## Density of LuWAs3 (R-3c) and the pressure required for a given value

The density of LuWAs3 (R-3c) is to be brought to 9.71 g/cm³, within 0.03 g/cm³, by adjusting the pressure. Each run is a PBEsol calculation in VASP. Runs can be performed only at 0, 2, 4 and 8 GPa.

The first calculation, at 0 GPa, yields 9.36 g/cm³.
The search has so far produced a value that is too low. Because pressure raises the density, it proceeds to 4 GPa, where the result is 9.72 g/cm³.
The result meets the target within the tolerance, and the search stops here, after two runs.
The runs, interpolated, put exactly 9.71 g/cm³ at a setting of about 3.89 GPa.